Which strain along [001] under uniaxial stress gives the target mean nearest-neighbour distance in ScGeBiTe4 (I-4m2)

For ScGeBiTe4 (I-4m2), the mean nearest-neighbour distance is to be brought to 2.926 Å within 0.003 Å by choosing the strain along [001] under uniaxial stress. Runs use PBEsol in the unnamed code. Runs are possible only at 0, +1, +2 and +3 %.

The first run, at 0 %, gives 2.902 Å. The value so far is too low. Since stretching a crystal usually moves its atoms apart, the next setting is +2 %, on the side this points to. It gives 2.931 Å. The target lies between the results at 0 % and +2 %, so the next run is at +1 %. It gives 2.917 Å. No available setting reaches 2.926 Å within the tolerance. The target sits between the neighbouring settings +1 % and +2 %, and a straight line between their results meets it at about +1.6 %. The nearer of the two is +2 %, which gives 2.931 Å.